# Screening crystals that contain oxygen by maximum zone-centre phonon frequency without LO shift

The runs below search 11 crystals that contain oxygen for one with a maximum zone-centre phonon frequency without LO shift of 724 cm⁻¹, within 10 cm⁻¹. Candidates are taken in turn, and each is calculated with MACE-MPA-0+D3(BJ) in MACE. The following table lists the candidates together with their mean nearest-neighbour distance, which earlier calculations had already provided.

```
candidate             mean nearest-neighbour distance (Å)
Sc4ZnCdO8 (F-43m)                                  2.0821
Sr2CaZr2O7 (I4mm)                                  2.1812
HfSiN2O (Cc)                                       1.7248
ErYV2O8 (I-4)                                      1.8529
NaLiTa2O6 (Fm-3m)                                  2.1410
Ce2AlGaO6 (R-3)                                    2.0078
Ta3SbO10 (Pm)                                      1.9433
Hf2GeO6 (C222)                                     1.8330
HfGeO4 (P-4m2)                                     1.9394
La2YAlO6 (P3m1)                                    2.2237
Na2GaH4ClO4 (P4/nmm)                               1.3967
```

In earlier results for crystals that contain oxygen, a lower maximum zone-centre phonon frequency without LO shift mostly appears together with a larger mean nearest-neighbour distance, and the search used this relation to decide which candidates to calculate.

1. The search starts with HfSiN2O, whose maximum zone-centre phonon frequency without LO shift comes out at 940 cm⁻¹.
2. Since the value lies above the target, the search moves to a larger mean nearest-neighbour distance and takes Hf2GeO6 (1.8330 Å), which yields 904 cm⁻¹.
3. Being above the target, this calls for a larger mean nearest-neighbour distance. The next candidate is therefore HfGeO4, whose mean nearest-neighbour distance of 1.9394 Å leads to 723 cm⁻¹.

This crystal is the one that was looked for, and the search stopped here.